The task is to find a strain along [0001] under uniaxial stress for BaTiO3 (R3m). At that strain along [0001] under uniaxial stress, the band gap should be 2.70 eV, within 0.01 eV. Calculations with PBEsol in CP2K 2026.2 answer this. Before these calculations, the structures were relaxed. The method for that step was PBE. The settings at which a calculation may be performed are restricted to -2, -1, 0, +1 and +2 %.

At 0 %, the first run yields 2.56 eV. Too low so far. One point cannot show the trend. The next run is at −2 %, and it gives 2.42 eV. A linear estimate puts the target near +2.0 %. The nearest setting available is +2 %. There the result is 2.70 eV. The value is close enough to the target. No further runs are needed.